For NaScF4 (P-6), I searched for the biaxial strain in the (11-20) plane that gives a volume per atom of 10.58 Å³ within 0.02 Å³, using calculations with r2SCAN in VASP. My calculations are limited to the settings -1, 0, +1 and +2 %.

At -1 %, where I began, the value came out as 10.41 Å³. Because stretching a crystal usually gives it more volume, and my value was too low, I tried 0 % next and obtained 10.51 Å³. The straight line through the two most recent points meets the target at about +0.7 %, so I chose +1 % as the nearest possible setting. This gave 10.62 Å³. So the search ended here. The settings 0 % and +1 % are next to each other, and their results bracket 10.58 Å³ without either being close enough. I report +1 % as the closest, with 10.62 Å³. Drawing a straight line between the two results, I estimate that the target would be reached at about +0.6 %.